I tried to determine the strain along [010] under uniaxial stress at which GeSnO4 (Cmmm) reaches a maximum zone-centre phonon frequency without LO shift of 772 cm⁻¹, allowing a deviation of 2 cm⁻¹. All runs were done with PBEsol in GPAW. Runs were possible only at -1.2, 0, +1.2 and +2.4 %, so I had to choose from these values.

I started at 0 % and got 784 cm⁻¹.

Since the result was too high and a single run did not show the direction, I ran a second calculation at +1.2 %, which gave 771 cm⁻¹. The result is within the tolerance, which ended the search after two runs.